At which biaxial strain in the (010) plane does the band gap of ZnSiN2 (Pna2_1) reach 3.276 eV, within 0.020 eV? Calculations with PBEsol in Quantum ESPRESSO 7.5 can answer this. The structures themselves were not relaxed here. That was done before, with PBE. Runs were possible at a fixed set of settings only. These were -2, -1, 0, +1 and +2 %.

The search begins at 0 %, with a result of 3.158 eV. The result is below the target. We need a second point to learn the direction. At -1 %, we get 3.226 eV. A linear estimate from the last two results points to about -1.7 %. We run the closest setting, -2 %, and get 3.278 eV. That is within the tolerance, and the search ends.